Let us ask at what strain along [110] under uniaxial stress the volume per atom of Ti2AlGa (P4/mmm) equals 16.11 Å³, allowing a tolerance of 0.01 Å³. The answer comes from calculations with PBE, made in GPAW. Only a discrete set of settings can be examined here, namely 0, +1.5, +3 and +4.5 %.

Starting at 0 %, we find 16.02 Å³. It helps here to recall that stretching a crystal usually gives it more volume. The value obtained so far is too low, so the next run uses +1.5 %, on the side this indicates, and yields 16.11 Å³. This is close enough to the target, and no further run is needed.